## Finding a crystal with a chosen ionisation energy among films with (100) faces

This section searches 13 films with (100) faces for an ionisation energy of 7.86 eV, with a tolerance of 0.10 eV. The ionisation energy is calculated for each candidate in turn, with PBEsol in GPAW.

Earlier calculations provide the band gap for all candidates, shown in the table.

| candidate | crystal structure | film | band gap (eV) |
|---|---|---|---|
| Si5Ge3C2(100) | Imm2 | 3.5 Å | 0.7 |
| Si3GeC2(100) | C2 | 5.0 Å | 0.2 |
| Mg2CdO3(100) | C2/m | 6.6 Å | 1.6 |
| Al2In3As5(100) | Imm2 | 6.3 Å | 0.4 |
| SnO2(100) | – | 11 Å, O at the surface | 0.8 |
| Al2BP3(100) | I-4m2 | 7.2 Å | 0.2 |
| SiGeO4(100) | Cmmm | 9.1 Å | 2.6 |
| Cd5TeSe2S2(100) | Imm2 | 4.3 Å | 2.0 |
| LuYSc3N5(100) | – | 10 Å, Lu at the surface | 0.2 |
| Li3PS4(100) | I-42m | 13.9 Å | 2.1 |
| Al2GaAs3(100) | I-4m2 | 10.0 Å | 0.7 |
| Zn3TeSeS(100) | Imm2 | 8.1 Å | 1.6 |
| Hf2SO3(100) | – | 10 Å, S at the surface | 1.5 |

For films with (100) faces, earlier results suggest that the ionisation energy is mostly higher where the band gap is larger. The choice of candidates follows this trend. The first candidate is SnO2(100), with an ionisation energy of 7.29 eV. To bring the value up, a crystal with a larger band gap is chosen: Hf2SO3(100), at 1.5 eV. It gives 6.57 eV. The result for Hf2SO3(100) does not follow the rule of thumb and lies further from the target. Other factors besides the band gap play a part, and the search goes on. Since the value is too low, the search turns to a larger band gap, choosing SiGeO4(100) (2.6 eV). It gives 7.81 eV. That matches the target of 7.86 eV, and the search stops with this crystal.